**Search over share of F replaced by O for a set gap between filled and empty levels of MgF2 (rutile)**

The question is which share of F replaced by O brings the gap between filled and empty levels of MgF2 (rutile) to 7.1 eV, within 0.3 eV. Calculations with PBEsol in the unnamed code answer it. Runs are possible only at 0, 3.12, 6.25 and 12.5 %.

First setting: 12.5 %. Result: 0.8 eV. The first setting lay at the edge of the range. The resulting value was too low. The search could only continue in one direction. It continued with 6.25 %. The value there is 1.2 eV. The direction was right, the step too short. So the search continues to 3.12 %. The result is 1.3 eV. The last step helped but fell short. At 0 %, further along, the result is 6.9 eV. This meets the target of 7.1 eV within the tolerance. The search stops after four runs.